We search 9 crystals with the rock-salt structure that contain oxygen for a maximum zone-centre phonon frequency without LO shift of 99.73 cm⁻¹, within 8.00 cm⁻¹, with one r2SCAN calculation in the unnamed plane-wave code per candidate.

Previously calculated volumes per atom of the candidates are given in the table below.

| candidate | volume per atom (Å³) |
|---|---|
| CdO | 13.0 |
| TaO | 11.1 |
| BaO | 21.3 |
| VO | 9.0 |
| YbO | 13.6 |
| ZrO | 12.0 |
| SrO | 17.2 |
| MgO | 9.3 |
| CaO | 13.8 |

Since earlier results for crystals with the rock-salt structure that contain oxygen show that a larger volume per atom mostly goes with a lower maximum zone-centre phonon frequency without LO shift, the choice follows this trend. The first candidate, VO, gives 316.44 cm⁻¹. Since the result is too high, we turn to a larger volume per atom and take SrO (17.2 Å³). It gives 214.24 cm⁻¹. Being too high, the result calls for a larger volume per atom. BaO, with 21.3 Å³, gives 103.88 cm⁻¹. This crystal matches the target of 99.73 cm⁻¹ within tolerance and is the one sought, found after three runs.